The task is set for GeSnO4 (Cmmm). At which strain along [001] under uniaxial stress does its uniaxial stress come to -5.145 GPa, within 1.000 GPa? Calculations with PBEsol in VASP are used to answer this. Only the settings -3, -1.5, +1.5 and +3 % are available for runs.

The starting point is -3 %. There, -10.686 GPa is found. +1.5 % is chosen next. The reason is that the current value is too low and more stretching needs more tensile stress. The run at +1.5 % gives 4.609 GPa. A straight line through the last two runs reaches the target at about -1.4 %. The nearest available setting is -1.5 %. It gives -5.085 GPa. The target of -5.145 GPa is met at -1.5 %, with -5.085 GPa. All together, three runs were needed.